To find the pressure at which the volume per atom of MgCu3O4 (P-43m) comes to 10.69 Å³ (within 0.06 Å³), I did a series of PBE calculations with Quantum ESPRESSO 7.5. Only 0, 4, 8, 12 and 16 GPa are available as settings for these runs.

I started at 0 GPa, which gave 11.85 Å³. With the current value too high, and given that pressure lowers the volume per atom, the sensible next step was 4 GPa. It produced 11.52 Å³. The step was in the right direction but too short, so the next run was at 12 GPa, giving 10.95 Å³. Going by a straight line through the last two points, about 15.6 GPa should hit the target. The nearest setting, 16 GPa, gave 10.72 Å³. With that, the target of 10.69 Å³ is met within the tolerance, and the search is done.